**Setting the minimum direct gap of WMoTe4 (P-6m2) by strain along [1-100] under uniaxial stress**

Objective: find the strain along [1-100] under uniaxial stress at which the minimum direct gap of WMoTe4 (P-6m2) reaches 2.066 eV, within 0.005 eV. Method: PBE0@PBE calculations in GPAW. Structural relaxation was done separately, with rVV10, prior to these calculations. Only the settings -1.6, -0.8, 0, +0.8 and +1.6 % can be run.

A first calculation at 0 % returns 2.011 eV.

Too low. To establish the direction, the next run is at −1.6 %, which gives 2.065 eV.

The target of 2.066 eV is met within tolerance, and the search stops here.